To find a crystal among 12 crystals of three elements with a formation energy of −0.4089 eV/atom to within 0.0300 eV/atom, sequential PBE calculations were carried out in VASP. Values of the mean nearest-neighbour distance from earlier calculations were available for all candidates and are given below.

```
candidate  structure  mean nearest-neighbour distance (Å)
CrMo3N4        P-6m2                               2.1149
MnZnPd2         Pmmm                               2.6858
In2AuSn2        C2/m                               3.0025
ZrPtSi2         Pmma                               2.5742
AlBP2          P-4m2                               2.1257
MgSnAs2          R3m                               2.6148
TaNbMo2         P2/m                               2.7678
VCoSi2          Pmmm                               2.4901
CdCo2O3           Cm                               2.0022
Na2GeO3       Cmc2_1                               1.9625
Mn2CdHg      Heusler                               2.8520
ZnNi2Cu      Heusler                               2.4783
```

Earlier results for crystals of three elements showed that those with a larger mean nearest-neighbour distance mostly had a higher formation energy. This trend guided the choice of candidates. The calculation for AlBP2, the first candidate, yielded −0.2652 eV/atom. To lower the result, we selected CdCo2O3, whose mean nearest-neighbour distance of 2.0022 Å was smaller, and obtained −0.7273 eV/atom. The last two results, joined by a straight line, pointed to a mean nearest-neighbour distance of about 2.0873 Å. Among those left, CrMo3N4 was closest at 2.1149 Å, and it gave −0.4170 eV/atom. This value fell within the tolerance, so the crystal was accepted and the search was concluded.